# Searching among crystals of space group R-3m for a target volume per atom

Using MACE-MPA-0 in MACE, we calculate the volume per atom of 12 crystals of space group R-3m one by one until a value of 28.00 Å³, within 0.70 Å³, is found. The mean atomic mass of each candidate is already known and is listed below.

```
candidate    mean atomic mass (u)
YSc2GaN4                     38.1
GaCuO2                       41.3
Co3Ru2Si10                   44.0
Li5NCl2                      15.0
Cd2Pb3Te4Se                 143.6
Ti4AlN5                      28.8
InCo4Ni2Sb                   73.7
CaZrSb2                      93.7
MgIn                         69.6
Co2NiRh                      69.9
AlInFe2Co4                   61.2
Zr3Si3N8                     33.6
```

Among crystals of space group R-3m, a higher mean atomic mass has mostly gone together with a larger volume per atom in earlier results, and the choice of candidates is guided by this. The first candidate is YSc2GaN4, with a volume per atom of 11.82 Å³. The result lies below the target. Moving to a higher mean atomic mass, we calculate CaZrSb2 (mean atomic mass 93.7 u) and find 28.27 Å³. With this result, the crystal sought has been found, after two runs in total.